Which of 13 crystals that contain vanadium has a maximum zone-centre phonon frequency without LO shift of 615 cm⁻¹ within 30 cm⁻¹? The maximum zone-centre phonon frequency without LO shift is calculated with PET-MAD-S 1.6 in UPET 0.3.1, one candidate at a time. The table lists the volume per atom of each candidate from previous calculations.

| candidate | volume per atom (Å³) |
|---|---|
| HfV2 (cubic Laves) | 16.34 |
| VTlC2 (R3m) | 14.58 |
| NbVN2 (P3m1) | 11.82 |
| Ta3VS10 (Pmm2) | 21.63 |
| TiVC2 (Pmmm) | 10.19 |
| Ta2NbVO10 (Amm2) | 16.29 |
| VSi2 (Fddd) | 12.37 |
| TiNbV2Si4 (Pmmm) | 13.85 |
| VWGe4 (C2/m) | 14.70 |
| Ta5NbV2C8 (P2/m) | 10.64 |
| TaVRu2 (P4/mmm) | 14.63 |
| V2H (C222) | 9.73 |
| Nb4VC2N3 (P-6m2) | 10.74 |

Earlier results for crystals that contain vanadium show that those with a larger volume per atom mostly have a lower maximum zone-centre phonon frequency without LO shift, which guides the choice.

First, VSi2 is calculated, giving 491 cm⁻¹.

The value falls short of the target, so Ta5NbV2C8, with a smaller volume per atom of 10.64 Å³, comes next and gives 704 cm⁻¹.

Linearly, the last two results point to a volume per atom of about 11.36 Å³. Among the remaining candidates, NbVN2 (11.82 Å³) is closest. It gives 625 cm⁻¹.

This crystal matches the target of 615 cm⁻¹ within tolerance and is the one sought, found after three runs.